## Which of the crystals of two elements has the maximum zone-centre phonon frequency without LO shift we want

Let's search 10 crystals of two elements for one whose maximum zone-centre phonon frequency without LO shift comes to 295 cm⁻¹, within 8 cm⁻¹, calculating one candidate at a time with PBEsol in GPAW. The table gives the mean atomic mass for all the candidates, known beforehand.

| candidate | structure | mean atomic mass (u) |
|---|---|---|
| CuRh | CsCl type | 83 |
| InAs | wurtzite | 95 |
| WMo | CsCl type | 140 |
| NiO | rock salt | 37 |
| Y2O3 | P-3m1 | 45 |
| FeNi3 | Cu3Au type | 58 |
| VAl3 | I4/mmm | 33 |
| AgPt3 | Cu3Au type | 173 |
| CoRh | CsCl type | 81 |
| HgCl | I4_1/amd | 118 |

We can lean on earlier results here. For crystals of two elements, a higher mean atomic mass mostly comes with a lower maximum zone-centre phonon frequency without LO shift.

We start with Y2O3, whose maximum zone-centre phonon frequency without LO shift comes out as 505 cm⁻¹.

The result exceeds the target, and the search turns to a higher mean atomic mass. The choice is WMo, at 140 u, which yields 189 cm⁻¹.

Drawing a straight line through these two points, the target falls near a mean atomic mass of 108 u. Closest among the remaining crystals is HgCl (118 u), which gives 191 cm⁻¹.

This undershoots. The search turns to CoRh, whose mean atomic mass is lower at 81 u. The result is 206 cm⁻¹.

Below the target. Next is FeNi3, whose mean atomic mass is lower at 58 u, giving 290 cm⁻¹.

That matches 295 cm⁻¹, so the search ends here after five runs.